The aim is to find the thickness of a film with (001) faces at which ZrN (rock salt) has a mean nearest-neighbour distance of 2.2175 Å within 0.0030 Å, using PET-OMat-S calculations in UPET. Runs are available only at 4.6, 9.1, 13.7 and 18.2 Å.

A first calculation at 13.7 Å yields 2.2538 Å.

Since the result lies above the target and the direction of change is not yet known, a second run follows at 9.1 Å: 2.2186 Å.

This is within the tolerance, and the search ends.